### Search over biaxial strain in the (0001) plane for a chosen mean nearest-neighbour distance of Hg4Te3Se (R3m)

At which biaxial strain in the (0001) plane does the mean nearest-neighbour distance of Hg4Te3Se (R3m) come to 2.706 Å, within 0.002 Å? The search answers this with Stillinger-Weber calculations in LAMMPS 22 Jul 2025. Calculations are available only at -4.5, -3, -1.5 and 0 %.

The first run is at 0 %. It gives 2.733 Å. A result that is too high calls for a change of setting. The change is chosen because stretching a crystal usually moves its atoms apart. −3 % is taken next. It yields 2.705 Å. This is within the tolerance. The search ends here.